For Al2CoRu (P4/mmm), the strain along [001] under uniaxial stress giving a density of 7.27 g/cm³ (within 0.01 g/cm³) is determined by a series of PBEsol runs in GPAW. Calculations are available for -3, -1.5, 0, +1.5 and +3 % only.

At 0 %, the first run yields 7.18 g/cm³. The result is too low, and stretching a crystal usually lowers its density. The next setting is therefore −3 %, for which 7.27 g/cm³ is obtained. With this, the tolerance is satisfied. In total, two runs were made.